### Selecting one of the films that contain silver by its work function

This section looks for a work function of 3.57 eV among 10 films that contain silver, with a tolerance of 0.07 eV. Calculations use PBE in CP2K 2026.2 and are done one by one. Earlier calculations provide the mean nearest-neighbour distance for all candidates. They are listed here.

| candidate | crystal structure | film | mean nearest-neighbour distance (Å) |
|---|---|---|---|
| AgSn(111) | – | 10 Å, Sn at the surface | 2.93 |
| NaCo2AgO4(010) | C2/m | 4.3 Å | 1.95 |
| LiNi2AgP2(100) | – | 8 Å, Ag at the surface | 2.32 |
| AlAg(111) | – | 10 Å, Al at the surface | 2.85 |
| Li3Ag2(11-20) | – | 8 Å, Ag at the surface | 2.68 |
| Sr2AlAg3(110) | – | 8 Å, Al at the surface | 2.86 |
| Ag3Au2(001) | – | 10 Å, Au at the surface | 2.91 |
| CuAg2Sn(010) | P2_1/m | 4.6 Å | 2.75 |
| MgSc6Al3Ag2(110) | – | 7 Å, Ag at the surface | 2.91 |
| SrAg2(110) | – | 8 Å, Ag at the surface | 2.96 |

Earlier results for films that contain silver show that those with a larger mean nearest-neighbour distance mostly have a smaller work function. This guides the choice.

1. AlAg(111) is calculated first. The work function is 4.54 eV.
2. The result exceeds the target. We move to SrAg2(110), with a larger mean nearest-neighbour distance of 2.96 Å, and get 3.19 eV.
3. Linear estimate: a mean nearest-neighbour distance of about 2.93 Å. Nearest candidate left: AgSn(111), with 2.93 Å. Result: 4.06 eV.

The search ends without a match. Based on the results so far and the search rule, the wanted crystal should have a mean nearest-neighbour distance between 2.93 Å and 2.96 Å. No untried candidate falls in that range. The closest result was for SrAg2(110), at 3.19 eV.